**Finding the biaxial strain in the (001) plane that gives Li2AlNiO4 (C2/m) the wanted in-plane stress**

We're searching for the biaxial strain in the (001) plane that gives Li2AlNiO4 (C2/m) an in-plane stress of 6.81 GPa, plus or minus 0.80 GPa, by running PBEsol in VASP 6.6.1 at several settings. We can only run the calculation at a fixed set of settings, namely -3, -1.5, +1.5 and +3 %.

Starting at -1.5 %, the result is -4.09 GPa.
The current value is too low. It is known that more stretching needs more tensile stress. Following that, the next setting is +3 %, with a result of 7.09 GPa.
That is within the tolerance, so the search ends here, after two runs.